**A search over films that contain sulfur for a given ionisation energy**

Among 14 films that contain sulfur, one is sought with an ionisation energy of 5.367 eV, within 0.080 eV. Since each ionisation energy must be calculated with r2SCAN in the unnamed plane-wave code, the candidates are taken one by one. All structures were first relaxed with PBEsol, and the calculations were then performed on them.

Values of the band gap from earlier calculations are available for all candidates and are listed below.

| candidate | crystal structure | film | band gap (eV) |
|---|---|---|---|
| CuBiS2(100) | Pnma | 15.4 Å | 0.4 |
| Pb4TeSe2S(110) | P4mm | 6.1 Å | 1.4 |
| Mg5Se2S3(010) | Cm | 8.2 Å | 3.6 |
| Cd4As2S(11-20) | P3m1 | 6.7 Å | 1.4 |
| VTl2CS(11-20) | P-6m2 | 3.5 Å | 0.7 |
| TiCdCu2S4(100) | I-42m | 5.4 Å | 1.5 |
| Li3PS4(100) | I-42m | 11.1 Å | 2.6 |
| Sn3Te2S(10-10) | P-3m1 | 15.0 Å | 0.2 |
| TaInSe2S2(001) | P2_1/c | 12.7 Å | 0.4 |
| Zn2CdHgS4(11-20) | P3m1 | 7.9 Å | 2.2 |
| Hg5Te2Se2S(11-20) | R3m | 8.8 Å | 0.9 |
| MgZn2CdS4(11-20) | P3m1 | 9.8 Å | 2.8 |
| ZnHgSeS(11-20) | R3m | 12.2 Å | 1.3 |
| GeSn4Te2S3(010) | R3m | 6.2 Å | 0.5 |

Among films that contain sulfur, a larger band gap has mostly been found together with a higher ionisation energy in earlier results. The search makes use of this.

The calculation for ZnHgSeS(11-20), the first candidate, yields 5.886 eV. The value is above the target, which points to a smaller band gap. Accordingly, VTl2CS(11-20) (band gap 0.7 eV) is calculated and gives 3.715 eV. This is too low, so a crystal with a larger band gap is chosen next: Hg5Te2Se2S(11-20), with a band gap of 0.9 eV. It gives 5.325 eV. This agrees with the target of 5.367 eV within the tolerance, which identifies the crystal sought after three runs.